Find the biaxial strain in the (100) plane at which LaLuTa2O8 (C2) has a minimum direct gap of 4.424 eV, within 0.007 eV. The runs use r2SCAN+rVV10 in VASP. Before these calculations, the crystal structures were relaxed with PBEsol. Only the settings -3.6, -2.4, -1.2 and 0 % can be used for runs.

Run 1, at 0 %, gives 4.551 eV. Too high already at the end setting: this leaves only the settings on one side. Trying -2.4 % next gives 4.470 eV.

The last two runs, joined by a straight line, meet the target at about -3.8 %. At -3.6 %, the nearest setting, the result is 4.419 eV. This matches 4.424 eV within the tolerance, which ends the search.